Tuning the band gap of Na2LiS3 (Amm2) through the pressure

At which pressure does the band gap of Na2LiS3 (Amm2) come to 0.39 eV, within 0.01 eV? Calculations with PBE+D3 in GPAW answer this. Before these calculations, the crystal structures had been relaxed with PBE. Results are available for 0, 1.5, 3 and 4.5 GPa, and nowhere in between.

First, at 0 GPa: 0.60 eV. With the first run at an extreme setting and a result above the target, there is no room to go further out. The search continues with 1.5 GPa and obtains 0.49 eV. By a linear estimate from the last two runs, the target lies at about 2.9 GPa. Running at 3 GPa, the nearest available setting, gives 0.39 eV. With the target of 0.39 eV met within the tolerance, the search ends.

All runs from the description above are collected here in the order of execution.

| pressure (GPa) | band gap (eV) |
|---|---|
| 0 | 0.60 |
| 1.5 | 0.49 |
| 3 | 0.39 |